## Screening crystals that contain manganese by density

Which of 10 crystals that contain manganese has a density of 4.313 g/cm³, within 0.200 g/cm³? We calculate the density one candidate at a time with PBE in VASP. Each candidate comes with a known mean atomic mass, listed below.

| candidate | structure | mean atomic mass (u) |
|---|---|---|
| Mg2VMnO6 | P4/mmm | 25.0 |
| CaMn4Cu3O12 | Im-3 | 32.1 |
| MgMnF4 | Cmmm | 25.9 |
| MnCd3S4 | Amm2 | 65.1 |
| TmMn2B2C | I4/mmm | 52.1 |
| Mn3NiTe4 | C2/m | 91.7 |
| Li2NbMn3O8 | C2/m | 28.5 |
| MnZnSn2O6 | R3 | 45.4 |
| Mn3Fe2Ni5 | P4/mmm | 57.0 |
| MnFe6Co | Pmm2 | 56.1 |

Earlier results for crystals that contain manganese show that those with a higher mean atomic mass mostly have a higher density. We use this to guide the choice. A first calculation for TmMn2B2C yields 7.461 g/cm³. Too high, so we turn to a lower mean atomic mass and pick Mg2VMnO6 (25.0 u). The result is 3.989 g/cm³. Fitting a straight line to the last two results places the target at a mean atomic mass of about 27.5 u. Li2NbMn3O8, at 28.5 u, is the closest of those left, and its result is 4.287 g/cm³. The result satisfies the target 4.313 g/cm³, so the search ends here. It takes three runs.